## Crystals that contain yttrium screened for minimum direct gap

Among 14 crystals that contain yttrium, the target is a minimum direct gap of 5.637 eV to within 0.200 eV. Calculations use r2SCAN+rVV10 in the unnamed plane-wave code and treat one candidate at a time.

The following table gives the known mean atomic mass of every candidate.

| candidate | mean atomic mass (u) |
|---|---|
| YPbPI2 (P-6m2) | 116 |
| YSc3AlN5 (R3m) | 32 |
| Y2Si2O7 (P2_1/c) | 31 |
| YIn2N3 (P-3m1) | 60 |
| LaYNb2O8 (C2) | 45 |
| YGaP2 (P3m1) | 55 |
| Y2Si2O7 (C2/m) | 31 |
| Y2SiSnO7 (Cm) | 40 |
| RbY2CuS4 (Cmcm) | 57 |
| YAlInN3 (P3m1) | 45 |
| Y3GaInN5 (R3m) | 52 |
| YGaInN3 (P3m1) | 53 |
| Y2Bi2Te3S3 (Pm) | 107 |
| YScInN3 (I4mm) | 48 |

Earlier results for crystals that contain yttrium show that those with a higher mean atomic mass mostly have a smaller minimum direct gap. This guides the choice of candidates.

We start with YGaP2: 1.423 eV. Below target, so the search moves to Y2Si2O7 (P2_1/c), with a lower mean atomic mass (31 u), and obtains 5.613 eV. The target of 5.637 eV is reached with Y2Si2O7 (P2_1/c), at 5.613 eV, after two runs.